### A search over the biaxial strain in the (0001) plane for a wanted minimum direct gap of K2NaCl3 (P-3m1)

The question here is which biaxial strain in the (0001) plane gives K2NaCl3 (P-3m1) a minimum direct gap of 7.913 eV, to within 0.007 eV. Calculations with G0W0@PBE, run in ABINIT 10.8.3, are used to answer it. Structural relaxation was not part of these runs. It had been done before, with PBE. We can perform runs at -2.4, -1.2, 0, +1.2 and +2.4 %, but at no other settings.

Starting at 0 %, the result is 7.858 eV. The value is too low so far. To learn how it responds, the next run is at -1.2 %, giving 7.912 eV. This value satisfies the tolerance, so the protocol stops at this point.